Runs with PBE in GPAW determine at which thickness of a film with (001) faces the mean nearest-neighbour distance of TiO2 (I4_1/amd) comes to 1.9371 Å, within 0.0006 Å. Calculations can be run at 4.9, 7.3, 9.7 and 12.1 Å only.

The search starts at 9.7 Å, with a result of 1.9483 Å. This is too high, and one run does not show which way to go. A second run at 7.3 Å gives 1.9464 Å. Going further, to 4.9 Å, gives 1.9368 Å. This is within the tolerance. The search is complete after three runs.